I want to know at what strain along [100] under uniaxial stress the volume per atom of GaInSb2 (P-4m2) comes to 31.373 Å³, within 0.030 Å³, and I determine this from PBEsol calculations run in VASP. Runs are available only at -2.4, -1.2, 0, +1.2 and +2.4 %.

Starting point: 0 %, with a result of 31.558 Å³. It is known that stretching a crystal usually gives it more volume. The value I have is too high, so I stepped to −2.4 % on the appropriate side and obtained 31.191 Å³. The straight line through the last two results meets the target at about −1.2 %. At −1.2 %, the closest setting, the result is 31.383 Å³. The result is within tolerance of the target, so no further runs are needed. Total: three runs.